Using VASP with r2SCAN, we search for the thickness of a film with (100) faces at which Au4IN (I-4m2) reaches a mean nearest-neighbour distance of 2.1202 Å, within 0.0040 Å. Calculations are available only at the following settings: 3.6, 7.2, 10.8 and 14.4 Å.

We start at 7.2 Å and obtain 2.1737 Å. The value is too high. Since one run cannot tell us in which direction to move, we try a second setting, 10.8 Å, and obtain 2.1934 Å. Since the last step went the wrong way, we switch to the other side. At 3.6 Å the result is 2.1199 Å. This is within the tolerance of the target, so the search ends here.